The net spin moment per atom is to be calculated, candidate by candidate, for 14 crystals of space group P4/mmm that contain copper until one matches 1.44 μB within 0.06 μB. All runs use PBE in GPAW. The candidates and their volume per atom, as obtained in earlier calculations, are:

```
candidate	volume per atom (Å³)
K2FeCuBr6	28.94
CoCu2Sn	13.77
K2FeCuCl6	24.23
Mn6Cu2CO	12.09
ScCr2CuS4	16.59
Co4CuPd	14.98
Co3Cu	11.26
Sr3Fe2CuO6	13.80
CoCu	11.56
Ti2AlCu	15.31
Mn2ZnCu	13.43
Co2Cu	13.78
Ti4CuPd	18.39
Co7Cu	11.10
```

Guided by earlier results for crystals of space group P4/mmm that contain copper, in which the net spin moment per atom is mostly smaller where the volume per atom is larger, the search proceeds accordingly.

1. The first candidate is K2FeCuCl6, with a net spin moment per atom of 0.44 μB.
2. This is too low, so a crystal with a smaller volume per atom follows: Ti2AlCu, with 15.31 Å³. It gives 0.27 μB.
3. Against expectation, the value for Ti2AlCu moved away from the target, showing that volume per atom is not all that counts. To raise the result, the search moves to a smaller volume per atom with Co7Cu (11.10 Å³), which gives 1.43 μB.

With the target of 1.44 μB met, this crystal is the one sought, found after three runs.